We want to find, among 11 crystals that contain zinc, one whose minimum direct gap is 1.056 eV to within 0.060 eV. Each candidate is calculated in turn with rSCAN in VASP. The crystal structures had been relaxed beforehand with PBEsol.

We already know the mean atomic mass of every candidate, as the table below shows.

| candidate | mean atomic mass (u) |
|---|---|
| YZnPO (R-3m) | 50 |
| Mg3Zn2S5 (Immm) | 36 |
| Ba2ZnAs2 (Ibam) | 98 |
| ZnCdSe2 (P3m1) | 84 |
| Zn2HgTe2Se (I-4m2) | 111 |
| Zn2TeSe (P3m1) | 84 |
| Mg2Zn2CdO5 (R3m) | 37 |
| Mg2Zn2CdS5 (R3m) | 45 |
| Mg2Zn2CdSe5 (R3m) | 69 |
| ZnGa4CdO8 (F-43m) | 42 |
| Zn2TeS (P3m1) | 73 |

For crystals that contain zinc, a higher mean atomic mass mostly goes with a smaller minimum direct gap, as earlier results show. We use this to choose among the candidates.

The search opens with ZnGa4CdO8, whose minimum direct gap is 2.628 eV. The value lies above the target, so the next candidate should have a higher mean atomic mass. We choose Ba2ZnAs2 (98 u) and obtain 0.978 eV. This is too low, so we turn to a crystal with a lower mean atomic mass: Zn2TeSe, with 84 u. It gives 1.038 eV. That settles the search: this crystal is the one that was looked for.